At which biaxial strain in the (110) plane does SrF2 (fluorite) reach a band gap of 9.17 eV, within 0.01 eV? I worked this out with HSE06@PBE calculations in GPAW. Relaxation of the structures was done earlier, with PBEsol. Runs are possible at -2, -1, 0, +1 and +2 % and at no setting in between.

The first run, at 0 %, gave 9.10 eV.

Since the value was too low and a single run gives no direction, I tried -1 % next and got 9.14 eV.

A straight line through the last two runs reaches the target at about -1.7 %. The nearest setting available is -2 %, which gave 9.17 eV.

With that, the target of 9.17 eV is met within the tolerance, and the search is done.